The task is to find which of 13 films with (110) faces has a surface energy of 1.7 J/m², within 0.1 J/m². We calculate the surface energy one candidate at a time with PBE in Quantum ESPRESSO.

Earlier calculations give the mean nearest-neighbour distance of each candidate, as listed below.

```
candidate	crystal structure	film	mean nearest-neighbour distance (Å)
KAg3Se2(110)	C2/m	4.2 Å	2.62
MgCd(110)	Pmma	5.5 Å	2.96
TiTaRu2(110)	P4/mmm	8.8 Å	2.63
GeSnSe2(110)	Cmc2_1	4.2 Å	2.63
Ca4ZnO5(110)	I4/m	21.1 Å	2.25
MgHf2IN3(110)	P4/mmm	4.5 Å	2.22
KCl(110)	CsCl type	8.1 Å	3.28
InBi(110)	zinc blende	4.8 Å	2.93
CuInS2(110)	I-42d	9.9 Å	2.33
Hf5CN4(110)	I4/m	5.1 Å	2.15
CoSi2(110)	fluorite	9.5 Å	2.31
SnS(110)	Pnma	9.5 Å	2.56
SiO2(110)	C222_1	13.2 Å	1.59
```

The choice draws on earlier results for films with (110) faces: where the mean nearest-neighbour distance is larger, the surface energy is mostly lower.

1. The first calculation, for Ca4ZnO5(110), returns a surface energy of 1.1 J/m².
2. That is too low, so the next candidate has a smaller mean nearest-neighbour distance: MgHf2IN3(110), at 2.22 Å. It gives 0.4 J/m².
3. MgHf2IN3(110) breaks the rule of thumb and moves the value away from the target. Other factors besides mean nearest-neighbour distance clearly matter, so the search proceeds. To raise the value, we pick a crystal with a smaller mean nearest-neighbour distance, SiO2(110) at 1.59 Å. It gives 1.7 J/m².

The result lies within the tolerance, so this is the crystal we look for, found after three runs.